We sought the shear strain between [110] and [001] at which the mean nearest-neighbour distance of CeO2 (fluorite) reaches 2.317 Å, within 0.003 Å, using r2SCAN calculations in VASP. Runs can be carried out only at 0, +1.5, +3 and +4.5 %, with no intermediate settings.

We began at 0 %, which yields 2.354 Å. With the first run placed at one end of the range of settings and its result too high, all remaining candidates lie on a single side. Among them, +1.5 % comes next, and it gives 2.339 Å. According to a linear estimate from the last two runs, the target is reached at about +3.7 %. At +3 %, the closest available setting, we find 2.324 Å. Moving in the same direction to +4.5 %, since the last step had not gone far enough, we find 2.309 Å. Although the target of 2.317 Å falls between the results for +3 % and +4.5 %, which are neighbours among the available settings, neither lies within the tolerance. We therefore report +3 % as the closest setting, with 2.324 Å. A straight line through the two results crosses the target at about +3.7 %.